The aim is a density of 7.835 g/cm³ for Hg2TeS (P3m1), within 0.005 g/cm³, by changing the strain along [0001] under uniaxial stress. Each setting was calculated with PBEsol, using GPAW 26.7.0. Since the calculations can only be done at -2, -1, 0, +1 and +2 %, the question really comes down to which of these settings gets closest.

At +2 %, the starting point, the result is 7.726 g/cm³. The current result is too low, and stretching a crystal usually lowers its density. Putting those two together, the next setting to try was 0 %. It gave 7.778 g/cm³. The last two points, joined by a straight line, hit the target at about -2.2 %. The nearest setting to that is -2 %, which comes out at 7.833 g/cm³. Since this is within the tolerance, the search is finished, with three runs in total.